## Target density in crystals of space group P6_3mc

Among 13 crystals of space group P6_3mc, one with a density of 4.4 g/cm³, within 0.2 g/cm³, is sought. The density is obtained with r2SCAN+rVV10 in the unnamed plane-wave code, one candidate per run. The mean atomic mass is already known for every candidate and is listed below.

```
candidate  mean atomic mass (u)
ZnIn2S4                      60
MoTe2                       117
HfNiGe                      103
GaSe                         74
Ga2TeSe                      87
GaInTe2                     110
GaInSe2                      86
WTeSe                       130
GaInS2                       62
ZnPbSe2                     108
ZrNiGe                       74
HfGeO4                       53
TiSiO4                       23
```

Earlier results for crystals of space group P6_3mc show that those with a higher mean atomic mass mostly have a higher density. This guides the choice of the next candidate.

ZnPbSe2 is calculated first and gives 6.7 g/cm³.

Above target. Next is GaInSe2, chosen for its lower mean atomic mass (86 u), with the result 5.3 g/cm³.

Since the value is above the target, a crystal with a lower mean atomic mass is chosen next. This is GaSe (74 u), which gives 5.0 g/cm³.

Fitting a straight line to the last two points gives a target mean atomic mass near 50 u. HfGeO4, with 53 u, is the nearest candidate left and gives 3.5 g/cm³.

Joining the two most recent results by a straight line indicates a mean atomic mass of about 66 u. Among those left, GaInS2 (62 u) lies nearest and gives 4.3 g/cm³.

This crystal is the one that was looked for, and the search ends here.